**Lattice parameter a of CdHgS2 (P3m1) as a function of pressure**

At which pressure does the lattice parameter a of CdHgS2 (P3m1) reach 4.04 Å, within 0.01 Å? We answer this with calculations using PBEsol in VASP. The available settings are 0, 2, 4 and 6 GPa. Values between them cannot be run.

Run 1 is at 0 GPa and gives 4.15 Å. The next run uses 4 GPa and gives 4.07 Å. This choice follows from two facts: the value so far is too high, and pressure usually shortens the lattice parameters. A linear estimate from the last two runs puts the target near 5.5 GPa. We use the closest available setting, 6 GPa. It gives 4.04 Å. The value is close enough to the target of 4.04 Å, so no further run is needed.

The runs described in this section appear in the table below, in the order in which they were carried out.

| pressure (GPa) | a (Å) |
|---|---|
| 0 | 4.15 |
| 4 | 4.07 |
| 6 | 4.04 |